From 10 crystals of space group C2/m, find one with a maximum zone-centre phonon frequency without LO shift of 145.3 cm⁻¹, to within 30.0 cm⁻¹. Candidates are calculated singly with PET-OMat-S in UPET.

Earlier calculations give the following values of volume per atom for the candidates.

| candidate | volume per atom (Å³) |
|---|---|
| Ta3CrMo2N6 | 10.205 |
| Ni3P2Cl2 | 15.141 |
| TiTaAl6 | 15.915 |
| Al6Cu2Rh | 16.553 |
| TaNbRe2 | 16.457 |
| Na2BiSbTe4 | 33.057 |
| In2Ge2O7 | 13.488 |
| NbAl6Co | 15.011 |
| MnCo3 | 10.915 |
| Sc2BN3 | 10.618 |

Among crystals of space group C2/m, a larger volume per atom has mostly gone with a lower maximum zone-centre phonon frequency without LO shift in earlier results, so the search uses this as a guide. Starting with TaNbRe2, the result is 257.8 cm⁻¹. The result lies above the target, so Al6Cu2Rh, whose volume per atom is larger at 16.553 Å³, is tried. It gives 388.7 cm⁻¹. This is a step in the wrong direction: Al6Cu2Rh does not follow the rule of thumb, showing that volume per atom is not the only factor. The search continues. To bring the value down, Na2BiSbTe4 is taken next, since its volume per atom is larger (33.057 Å³). The result is 146.1 cm⁻¹. Since this result meets the target within the tolerance, this crystal is the answer.